The search covers 11 crystals of space group Pmm2 that contain phosphorus and looks for a minimum optical phonon frequency of 49 cm⁻¹ ± 1 cm⁻¹. Each candidate gets its own PET-OMAD-S calculation in UPET 0.3.1. For every candidate, the mean atomic mass is known in advance:

```
candidate   mean atomic mass (u)
AlTlAsP                     84.3
In6Sb3AsP2                  99.3
AlGaSbP                     62.4
Al8SbAs6P                   51.1
AlGa3SbP3                   56.4
GaSb3As3P                   86.3
Sr3SbP                      83.1
Al7GaAs4P4                  42.6
Al4SbAsP2                   45.8
In8SbAs6P                   95.1
Nb2AsP                      72.9
```

In crystals of space group Pmm2 that contain phosphorus, a higher mean atomic mass usually comes with a lower minimum optical phonon frequency, according to earlier results. The search relies on this.

1. The candidate In8SbAs6P goes first and gives 44 cm⁻¹.
2. The value is too low. Next comes GaSb3As3P, with a lower mean atomic mass of 86.3 u, and it gives 49 cm⁻¹.

The result for GaSb3As3P comes out at 49 cm⁻¹, close enough to 49 cm⁻¹, and ends the search.